The target is a band gap of 1.316 eV for SnS (single layer), within 0.004 eV, and the setting to find is the biaxial strain in its plane. The runs used PBEsol in PySCF 2.15.1. We can only run the calculations at -0.75, 0, +0.75 and +1.5 %.

At 0 %, the first run gives 1.261 eV.

Since the result is too low and a single run shows no direction, I ran +0.75 % next. It gives 1.304 eV.

Right direction, too short a step. Going further, to +1.5 %, gives 1.314 eV.

This lies within the tolerance of the target, which ends the search.